Among 11 crystals of three elements, one with a density of 4.70 g/cm³, within 0.20 g/cm³, was sought. Each candidate was calculated in turn with OFR2 in VASP. The mean atomic mass of each candidate was already known and is listed below.

```
candidate  structure  mean atomic mass (u)
KNbO3           P4mm                  36.0
MgZr2Ti       P4/mmm                  63.7
ZrTi2N          Cmmm                  50.2
MgCd2O3         P3m1                  49.5
NbGaO4          P2/c                  37.8
Ti2N2O        Cmc2_1                  27.9
Hf2NbN          Cmmm                 116.0
VMo7C4          P3m1                  64.2
Cr2Al2C3        C2/m                  27.7
BaW2Se6         C2/m                 108.8
Cr2Mo2C3        C2/m                  47.4
```

The candidates were ordered using earlier results for crystals of three elements: in those, a higher mean atomic mass mostly meant a higher density.

First, NbGaO4 was calculated: 5.93 g/cm³. This was too high, so a crystal with a lower mean atomic mass came next: Cr2Al2C3, whose mean atomic mass was 27.7 u. It gave 4.43 g/cm³. By a straight line through the last two points, the target lay at a mean atomic mass of about 29.5 u. Among the remaining candidates Ti2N2O was nearest (27.9 u) and gave 2.85 g/cm³. With Ti2N2O, the result moved away from the target despite its mean atomic mass. The rule of thumb did not hold here, and the search went on. Since the value fell short of the target, KNbO3, with its higher mean atomic mass of 36.0 u, was taken next, giving 4.65 g/cm³. The crystal sought had been found, after four runs.